Mg2ZnO3 (I4/mmm): which biaxial strain in the (001) plane gave the density we were after

What we set out to find was the biaxial strain in the (001) plane that brought the density of Mg2ZnO3 (I4/mmm) to 4.52 g/cm³ within 0.01 g/cm³, using PET-OMat-S calculations in UPET. Only the settings 0, +0.75, +1.5 and +2.25 % are admissible for the calculations.

To begin with we ran at 0 %, and the result was 4.56 g/cm³.
Since stretching a crystal usually lowers its density, and our value was too high, we went to +0.75 % next. It came out at 4.52 g/cm³.
This was close enough to 4.52 g/cm³, so no further runs were needed.